The question here is at which biaxial strain in the (010) plane the band gap of BaCaTi2O6 (Amm2) reaches 2.595 eV, within 0.007 eV. We answer it with r2SCAN calculations in VASP 6.6.1. The available settings are limited to -3, -1.5, 0, +1.5 and +3 %.

At 0 %, the first calculation yields 2.498 eV. That is too low, and a single run doesn't tell us which way to go, so a second run is made at +3 %. It gives 2.599 eV. The result falls within the tolerance, so the search is finished after two runs. To hit 2.595 eV exactly, interpolation between the runs suggests a setting of about +2.88 %.